## Searching crystals that contain tantalum for a wanted density

We looked for a crystal among 10 crystals that contain tantalum whose density is 6.56 g/cm³, within 0.30 g/cm³, calculating one candidate at a time using r2SCAN in GPAW.

Below are the candidates with their mean atomic mass, a property known in advance.

| candidate | mean atomic mass (u) |
|---|---|
| Ta2Al3C4 (P6_3/mmc) | 54.5 |
| TaW2Mo (Ama2) | 161.1 |
| TaP (I4_1md) | 106.0 |
| TaCd2SbAs4 (Pmm2) | 103.4 |
| Ta2MoN3 (R32) | 83.3 |
| TaNbBi2 (Cm) | 173.0 |
| TaBe12 (I4/mmm) | 22.2 |
| TaNb4VN6 (P-62m) | 57.3 |
| Ta3MoC4 (Pm-3m) | 85.9 |
| Zr2TaNbN4 (Pmm2) | 64.0 |

The choice is guided by earlier results for crystals that contain tantalum. In these, crystals with a higher mean atomic mass mostly also have a higher density.

The search begins with TaNbBi2, which gives 12.50 g/cm³. That is too high, so a crystal with a lower mean atomic mass comes next: TaCd2SbAs4, with a mean atomic mass of 103.4 u. It gives 6.09 g/cm³. Drawing a straight line through the two most recent results gives a mean atomic mass of roughly 108.5 u. Among those left, TaP (106.0 u) is nearest, and its result is 11.14 g/cm³. The search ends without a crystal to report. Its rule and the results so far say the mean atomic mass should lie between 103.4 u and 106.0 u, yet every candidate left untried falls outside that range. The nearest result was 6.09 g/cm³, for TaCd2SbAs4. The target had been 6.56 g/cm³, and three runs were made in total.